To find the biaxial strain in the (001) plane that gives PtO2 (Pnnm) a mean nearest-neighbour distance of 2.0297 Å (within 0.0020 Å), we ran a series of PBE calculations in VASP. For this question, the choice is limited to -2.4, -1.2, 0, +1.2 and +2.4 %, since those are the only settings at which runs are possible.

Run 1 is at +2.4 % and yields 2.0421 Å. The current value is too high, and stretching a crystal usually moves its atoms apart. This points to +1.2 % as the next setting. The run gives 2.0387 Å.

From a linear estimate through the last two points, the target should be reached at roughly -2.0 %. Running at the nearest setting, -2.4 %, gives 2.0000 Å. A straight line through the last two runs reaches the target at about +0.4 %. The nearest available setting is 0 %, which gives 2.0304 Å. That meets the target within the tolerance, which ends the search after four runs.

Below is the complete list of runs, kept in the order in which they were done.

```
strain (%)  mean nearest-neighbour distance (Å)
2.4                                      2.0421
1.2                                      2.0387
-2.4                                     2.0000
0                                        2.0304
```